Our aim is to tune the strain along [001] under uniaxial stress until the uniaxial stress of Zr2HfTiO8 (Pm) equals 0.411 GPa within 0.040 GPa, with every step computed using PBEsol in VASP. In answering it, we can draw only on calculations at -1, -0.5, +0.5 and +1 %, the settings at which runs are possible.

The search opens with a run at +0.5 %, and the result is 0.202 GPa.

The result up to this point is too low. It is known that more stretching needs more tensile stress, so the setting has to be shifted accordingly, and with +1 % the calculation gives 0.408 GPa. Since this is within the tolerance, no further runs are needed, and the search ends after two runs.